### Picking a crystal by minimum optical phonon frequency among crystals of space group P4/mmm that contain chlorine

The question is which of 10 crystals of space group P4/mmm that contain chlorine has a minimum optical phonon frequency of 55.5 cm⁻¹, within 1.0 cm⁻¹. I calculated the minimum optical phonon frequency with r2SCAN in VASP, one candidate at a time. For each candidate, the mean nearest-neighbour distance is already available from earlier calculations:

```json
[
  {"candidate": "Rb2PdCl4", "mean nearest-neighbour distance (Å)": 2.619},
  {"candidate": "K2NiCl4", "mean nearest-neighbour distance (Å)": 2.484},
  {"candidate": "Li2BrCl", "mean nearest-neighbour distance (Å)": 2.647},
  {"candidate": "K2BrCl", "mean nearest-neighbour distance (Å)": 3.230},
  {"candidate": "Cs2PdCl4", "mean nearest-neighbour distance (Å)": 2.672},
  {"candidate": "Rb2PtCl4", "mean nearest-neighbour distance (Å)": 2.617},
  {"candidate": "Ag2BrCl", "mean nearest-neighbour distance (Å)": 2.824},
  {"candidate": "Cs2PtCl4", "mean nearest-neighbour distance (Å)": 2.669},
  {"candidate": "K2PdCl4", "mean nearest-neighbour distance (Å)": 2.578},
  {"candidate": "K2PtCl4", "mean nearest-neighbour distance (Å)": 2.577}
]
```

Among crystals of space group P4/mmm that contain chlorine, the earlier data show mean nearest-neighbour distance and minimum optical phonon frequency mostly moving in opposite directions: a larger mean nearest-neighbour distance usually means a lower minimum optical phonon frequency. The choice of candidates follows that.

The first calculation is for Rb2PdCl4. It gives 70.0 cm⁻¹. That's above the target. Next is Ag2BrCl, whose mean nearest-neighbour distance is larger at 2.824 Å, and it gives 28.5 cm⁻¹. From the last two results, a linear estimate gives a mean nearest-neighbour distance of about 2.691 Å. Of the remaining crystals, Cs2PdCl4 is nearest with 2.672 Å. Its result is 55.0 cm⁻¹. It's within the tolerance, so this is the one. Total: three runs.